### Minimum direct gap of crystals of two elements: search for a target value

Target: a minimum direct gap of 4.204 eV, within 0.200 eV. Candidates: 9 crystals of two elements. Method: RPBE in SIESTA, one candidate per run.

Values of volume per atom for each candidate, from earlier calculations, are listed below.

| candidate | structure | volume per atom (Å³) |
|---|---|---|
| MgO | Pm-3n | 15.68 |
| Si2Ge | P3m1 | 22.29 |
| CdTe | zinc blende | 38.53 |
| Si3Sn | Imm2 | 24.46 |
| SiO2 | P6_3/mmc | 17.77 |
| Si3N4 | P6_3/m | 10.79 |
| TiO2 | I4_1/amd | 11.97 |
| Si4Ge | R-3m | 21.74 |
| BN | zinc blende | 6.02 |

For crystals of two elements, earlier results indicate that a larger volume per atom mostly goes with a smaller minimum direct gap. The next candidate is chosen on this basis.

For Si2Ge, the first candidate, the calculated minimum direct gap is 1.029 eV.

Since the value is below the target, TiO2 is chosen next for its smaller volume per atom of 11.97 Å³. It yields 2.378 eV.

Below target. Next is BN, with a smaller volume per atom (6.02 Å³). Result: 8.795 eV.

From a straight line through the two most recent results, the target lies at a volume per atom of about 10.28 Å³. The next run is therefore Si3N4 (volume per atom 10.79 Å³), giving 4.338 eV.

This is the required crystal. The search is complete after four runs.